This search covers 10 crystals that contain fluorine. The target band gap is 3.072 eV, within 0.300 eV. Candidates are calculated one after the other with PBEsol in VASP 6.6.1.

Known values of formation energy from earlier calculations are given in the table for each candidate.

| candidate | formation energy (eV/atom) |
|---|---|
| Na2AlGaF8 (Amm2) | -3.028 |
| KLiSb2F12 (R-3m) | -2.560 |
| Na5Li3F8 (I4/mmm) | -2.753 |
| In2PF (P4/nmm) | -0.770 |
| K3CrF6 (Fm-3m) | -2.791 |
| CaF2 (rutile) | -3.901 |
| In2SbF (P4/nmm) | -0.781 |
| Sr2ClF3 (Pn-3m) | -3.416 |
| RbMgF3 (cubic perovskite) | -3.293 |
| MnAg2F4 (I4/mmm) | -1.416 |

The choice uses a trend seen before in crystals that contain fluorine. Crystals of this kind with a higher formation energy mostly have a smaller band gap.

Run 1 is for CaF2. It gives 6.793 eV.

Too high. So the next candidate has a higher formation energy. This is KLiSb2F12, at -2.560 eV/atom. Result: 5.013 eV.

A straight line through the last two results puts the target at a formation energy of about -1.098 eV/atom. Of the candidates left, In2SbF comes nearest with -0.781 eV/atom, and it gives 0.000 eV.

Too low. So the next candidate has a lower formation energy. This is MnAg2F4, at -1.416 eV/atom. Result: 0.000 eV.

Status after four runs: no crystal found. The wanted formation energy lies between -2.560 eV/atom and -1.416 eV/atom, according to the data and the search rule. No candidate left to try has a formation energy in this window. The closest result came from KLiSb2F12 (5.013 eV).